Which of the crystals of space group Pm has the wanted minimum direct gap

Which of 11 crystals of space group Pm has a minimum direct gap of 4.607 eV, within 0.080 eV? The minimum direct gap is calculated for one candidate at a time. The calculations use r2SCAN in VASP. The structures came from an earlier relaxation. That relaxation used PBE.

Each candidate comes with a known mean atomic mass. The values are listed here.

```json
[
  {"candidate": "Si5GeSn2", "mean atomic mass (u)": 56.31},
  {"candidate": "MgZn3O4", "mean atomic mass (u)": 35.56},
  {"candidate": "ZrHfTi2O8", "mean atomic mass (u)": 41.12},
  {"candidate": "ZnCdSn2O4", "mean atomic mass (u)": 59.90},
  {"candidate": "HfSn2N4", "mean atomic mass (u)": 67.42},
  {"candidate": "Ta2NbAsO10", "mean atomic mass (u)": 49.27},
  {"candidate": "Y4Sc2GaInN8", "mean atomic mass (u)": 46.38},
  {"candidate": "Si5GeN8", "mean atomic mass (u)": 23.22},
  {"candidate": "Mg3Zn5Te8", "mean atomic mass (u)": 88.79},
  {"candidate": "Ga4SbAs2P", "mean atomic mass (u)": 72.68},
  {"candidate": "MgZn3Se2S2", "mean atomic mass (u)": 55.31}
]
```

Earlier results cover crystals of space group Pm. In them, the minimum direct gap is mostly smaller where the mean atomic mass is higher. This helps decide which candidate to try.

1. MgZn3Se2S2 is calculated first. The result is 2.151 eV.
2. The value falls short. So the search moves to a lower mean atomic mass. Next is Si5GeN8, with 23.22 u. It yields 4.654 eV.

That is close enough to 4.607 eV. So this crystal is the answer. It took two runs.